This run series determines the pressure at which the lattice parameter a of MoP (WC type) reaches 3.219 Å, within 0.002 Å. Each run is a MACE-MPA-0 calculation in MACE 0.3.16. Only the settings 0, 2.5, 5 and 10 GPa are available for runs.

The search starts at 0 GPa. The result is 3.229 Å. The current value is too high. It is known that pressure usually shortens the lattice parameters. The search therefore moves to 5 GPa, which gives 3.206 Å. The linear estimate through the two latest points is 2.2 GPa. Rounded to an available setting, this is 2.5 GPa. The calculation there gives 3.218 Å. The result matches the target of 3.219 Å within the tolerance. No further runs are needed.

The runs described above are listed below in chronological order.

| pressure (GPa) | a (Å) |
|---|---|
| 0 | 3.229 |
| 5 | 3.206 |
| 2.5 | 3.218 |